### The share of In replaced by Al required for a prescribed formation energy in In6As5P (Cm)

For In6As5P (Cm), I determine with PET-OMat-S calculations in UPET the share of In replaced by Al at which the formation energy comes to −0.29 eV/atom within 0.02 eV/atom. Only the settings 0, 33.3, 66.7, 83.3 and 100 % could be computed, so the answer has to be chosen from among them.

The initial run at 33.3 % gives a value of −0.32 eV/atom. This is too low, and a single run does not show which direction to take, so I run a second calculation at 83.3 %. It gives −0.45 eV/atom. The previous step led away from the target. A run on the other side, at 0 %, yields −0.23 eV/atom. Neither 0 % nor 33.3 % reaches −0.29 eV/atom within the tolerance, although these neighbouring settings enclose it. I therefore report 33.3 %, whose result of −0.32 eV/atom is the closest. From a linear interpolation between the two results, the target would be met at about 22 %.

The runs are summarized below in the order in which they were made.

```
share replaced (%),formation energy (eV/atom)
33.3,-0.32
83.3,-0.45
0,-0.23
```